Selecting from films with (11-20) faces by ionisation energy

Calculations with HSE06@PBE in GPAW 26.7.0, one candidate at a time, look for an ionisation energy of 6.790 eV within 0.070 eV among 13 films with (11-20) faces. Geometries come from a relaxation with PBE. Known band gaps of the candidates, taken from earlier calculations, are listed below.

| candidate | crystal structure | film | band gap (eV) |
|---|---|---|---|
| SiGe(11-20) | P3m1 | 4.0 Å, H-capped | 2.8 |
| AlGaSbP(11-20) | R3m | 4.1 Å | 2.3 |
| Li3P(11-20) | P6_3/mmc | 6.3 Å | 1.6 |
| LiHF2(11-20) | R-3m | 6.1 Å | 9.7 |
| CaHfO2F2(11-20) | R3m | 7.4 Å | 5.7 |
| CsRbI2(11-20) | R-3m | 13.5 Å | 4.3 |
| Si5Ge(11-20) | P3m1 | 7.8 Å, H-capped | 1.9 |
| ZnCdSe2(11-20) | R3m | 4.2 Å | 2.9 |
| GaInP2(11-20) | P3m1 | 4.0 Å | 2.6 |
| GaAs(11-20) | wurtzite | 4.1 Å | 2.4 |
| Al2GaP3(11-20) | P3m1 | 7.8 Å | 2.1 |
| AlN(11-20) | wurtzite | 6.3 Å | 4.0 |
| AlGa2As2P(11-20) | P3m1 | 4.0 Å | 2.5 |

For films with (11-20) faces, earlier results link a larger band gap mostly to a higher ionisation energy. The choice of candidates follows this.

First candidate: ZnCdSe2(11-20), 6.466 eV. Since the result falls short, the next pick has a larger band gap: AlN(11-20) at 4.0 eV, yielding 6.750 eV. Match found after two runs: this crystal meets 6.790 eV within tolerance.